The goal is a pressure of 4.1 GPa for Sb (bcc), within 0.5 GPa. We vary the volume per atom and calculate each setting with r2SCAN in the unnamed code. Only 23.725, 24.64, 24.804, 25.165, 25.331, 26.211, 26.943, 28.039 and 30.196 Å³ are available as settings for the runs.

At 24.804 Å³, the first calculation yields 6.0 GPa. So far the result is too high. We know that a smaller volume means a higher pressure, so the next run uses 26.943 Å³ and gives 0.0 GPa. A straight line through the last two runs reaches the target at about 25.48 Å³. The nearest available setting is 25.331 Å³, which gives 4.4 GPa. This meets the target of 4.1 GPa within the tolerance, which ends the search after three runs.